We look for a crystal with a minimum direct gap of 3.5 eV, within 0.2 eV, among 14 crystals of space group P-6m2, calculating one candidate after another with HSE06 in VASP 6.6.1. The crystal structures had already been relaxed with PBE before these calculations were made. The table below gives the mean atomic mass, already known, for each of the candidates.

| candidate | mean atomic mass (u) |
|---|---|
| Na6BiP | 47 |
| MgSc2SiO6 | 24 |
| K2SeO | 43 |
| Al2GaInO6 | 33 |
| MgIn2SiO6 | 38 |
| LuGaIn2O6 | 57 |
| CaY2SnS6 | 53 |
| Na3BrCl2 | 37 |
| Y2MgTe4 | 102 |
| Ba6TeCN2 | 99 |
| YGaIn2O6 | 48 |
| SiCO4 | 17 |
| Sc2BeP2Te | 48 |
| Sc2BeP2Se | 40 |

For crystals of space group P-6m2, past results indicate that the mean atomic mass and the minimum direct gap tend to move in opposite directions. A higher mean atomic mass therefore points to a smaller minimum direct gap, which informs the next choice.

We start with LuGaIn2O6, which gives 3.1 eV. Since the value is below the target, a crystal with a lower mean atomic mass comes next. YGaIn2O6, whose mean atomic mass is 48 u, yields 3.0 eV. YGaIn2O6 goes the wrong way, which shows that the mean atomic mass alone does not decide the outcome. The search continues. To bring the value up, the next choice has a lower mean atomic mass: K2SeO, at 43 u, giving 1.7 eV. Here the rule of thumb fails: the value for K2SeO moves away from the target, so the mean atomic mass cannot be all that matters. The search carries on. Since the value is below the target, a crystal with a lower mean atomic mass comes next. SiCO4, whose mean atomic mass is 17 u, yields 7.4 eV. Since the value is above the target, a crystal with a higher mean atomic mass comes next. MgIn2SiO6, whose mean atomic mass is 38 u, yields 1.8 eV. A straight line through the last two points suggests a mean atomic mass near 32 u. Of those left, Al2GaInO6 (33 u) comes closest, and yields 3.4 eV. This crystal is the one the search set out to find.